The question is which of 11 crystals of space group R3m has a density of 7.03 g/cm³, within 0.10 g/cm³. The density is calculated for one candidate at a time with AM05 in SIESTA.

The mean atomic mass, known beforehand for all candidates, is given in the table below.

```
candidate    mean atomic mass (u)
HfCoSi2Ge2                   73.1
AlGa4As2P3                   54.9
Ca2SeSO2                     37.2
SnPbBiP                     141.5
Sb3As                       110.1
SiGe4Sn5                     91.2
Mg2SeSO2                     31.9
MgPbSeS                      85.6
Be2SeSO2                     26.8
Al2Ga3As2P3                  50.6
CuBiTe2                     131.9
```

The choice of candidates is guided by earlier results for crystals of space group R3m, in which a higher mean atomic mass has mostly gone together with a higher density.

1. The search begins with Sb3As, for which the density is 6.45 g/cm³.
2. As the result lies below the target, the search continues with CuBiTe2, where the mean atomic mass is higher at 131.9 u, and obtains 6.68 g/cm³.
3. That is too low, so the next candidate should have a mean atomic mass that is higher: SnPbBiP, with 141.5 u. It gives 6.97 g/cm³.

This is the one we were after, which ends the search after three runs.